Search among 10 crystals of space group P4mm that contain ruthenium for a maximum zone-centre phonon frequency without LO shift of 214.2 cm⁻¹, within 7.0 cm⁻¹. Each maximum zone-centre phonon frequency without LO shift is calculated separately, with PET-OMAD-S in UPET.

For each candidate the mean atomic mass is available in advance:

```
candidate	mean atomic mass (u)
Ta2CuRu	132
Al3NiIrRu	72
TaAlCoRu	92
Al7Cu3Ir2Ru2	69
TiCuRuW	99
Al3CoNiRu	50
AlAg2Ru2As	87
CuRuMo2	89
Al3NiRhRu	57
Ti2CuRu	65
```

Earlier results for crystals of space group P4mm that contain ruthenium show a trend. Those with a higher mean atomic mass mostly have a lower maximum zone-centre phonon frequency without LO shift. This guides the choice.

1. The search begins with Ti2CuRu, whose maximum zone-centre phonon frequency without LO shift is 297.6 cm⁻¹.
2. Too high. Next comes a crystal with a higher mean atomic mass, TaAlCoRu (92 u). Result: 379.2 cm⁻¹.
3. The result for TaAlCoRu moved away from the target. This goes against the rule of thumb. So the mean atomic mass is not all that counts. The search goes on. Since the result is too high, the next candidate has a higher mean atomic mass. This is Ta2CuRu, with 132 u. Its result: 215.8 cm⁻¹.

This crystal matches the target 214.2 cm⁻¹. The search stops after three runs.